Finding a crystal with a given formation energy among crystals of space group P4mm that contain oxygen

This section identifies which of 11 crystals of space group P4mm that contain oxygen has a formation energy of -0.7058 eV/atom, within 0.0500 eV/atom. We calculated candidates one by one with PBE+D3(BJ) in the unnamed code.

For each candidate, the volume per atom is known from earlier calculations, as shown in the following table.

```
candidate  volume per atom (Å³)
KBiO2                    17.571
NaBiO2                   15.202
CuBiO2                   14.177
InCuO2                   12.166
LaBiI2O2                 25.079
MgSnO3                   13.898
Cd3Sn5O8                 17.590
SrZrBr2O2                20.201
Mg3Sn5O8                 17.205
ZrZnBr2O2                17.856
LiBiO2                   13.847
```

For crystals of space group P4mm that contain oxygen, earlier results show that the formation energy is mostly lower where the volume per atom is larger. The search made use of this.

1. The first candidate is KBiO2. Its formation energy is -1.2391 eV/atom.
2. The result falls short of the target. CuBiO2, with its smaller volume per atom of 14.177 Å³, gives -0.7033 eV/atom.

It is therefore the crystal we were looking for. The search took two runs.